Here I determine, with PBE+D3(BJ) calculations in CP2K, the biaxial strain in the (110) plane at which Rb2Se (antifluorite) has a volume per atom of 43.640 Å³ within 0.060 Å³. My calculations cover 0, +0.8, +1.6 and +2.4 % and nothing else.

The run at 0 % comes first and gives 42.902 Å³.

Because stretching a crystal usually gives it more volume and the current value is too low, the next setting to try is +1.6 %. It gives 43.641 Å³. It meets the target of 43.640 Å³ within the tolerance, so I made no further runs.